PET-OMat-S calculations with UPET 0.3.1 locate the strain along [110] under uniaxial stress giving B2AsN (P-4m2) a volume per atom of 9.83 Å³ (tolerance 0.02 Å³). The accessible settings are restricted to -3, -1.5, 0, +1.5 and +3 %.

The first run, at 0 %, gives 9.73 Å³.

With the value too low, the next step follows from physics: stretching a crystal usually gives it more volume. Hence +3 %, giving 9.91 Å³.

A straight line through the last two runs reaches the target at about +1.7 %. The nearest available setting, +1.5 %, gives 9.82 Å³.

The result lies within tolerance, so the search stops after three runs.